The target is a mean nearest-neighbour distance of 2.42 Å, within 0.04 Å. The candidates are 16 crystals of space group R-3m. Each run uses PBEsol in GPAW on one candidate. The candidates and their known mean atomic mass are listed below.

```
candidate    mean atomic mass (u)
CuPtO2                         73
Zr2SiC                         56
RuW                           142
Cs4HfSnCl12                    70
ZrHfO4                         56
AlCo                           43
TaMo                          138
MnB2                           26
InCo3BiS2                      81
ZrTiO4                         34
PtRh                          149
Cd2TeSe                       108
Ga2SbCl                        74
B                              11
SrCN2                          32
LiSbS2                         48
```

Among crystals of space group R-3m, a higher mean atomic mass mostly goes with a larger mean nearest-neighbour distance. The search uses this to pick candidates.

The first candidate is Cd2TeSe. Its mean nearest-neighbour distance comes out as 2.87 Å. This result is too high. A crystal with a lower mean atomic mass is therefore next. This is Zr2SiC, with a mean atomic mass of 56 u. It gives 2.42 Å. This value is close enough to the target. No further crystal is checked.